Choosing the pressure that gives YScInN3 (C2/m) a target density

Suppose we need YScInN3 (C2/m) with a density of 6.708 g/cm³, within 0.020 g/cm³. Which pressure achieves this? Calculations with PBEsol in Quantum ESPRESSO 7.5 will tell. Calculations are available only at the following settings: 0, 4, 8, 12 and 16 GPa.

We begin at 0 GPa and obtain 6.322 g/cm³. So far the result is too low. We know that pressure raises the density. Following that, the next run uses 4 GPa and yields 6.455 g/cm³. Drawing a straight line through the last two points gives an estimate of about 11.6 GPa. We run the nearest setting, 12 GPa, and get 6.700 g/cm³. That value lies close enough to the target of 6.708 g/cm³, and the search stops after three runs.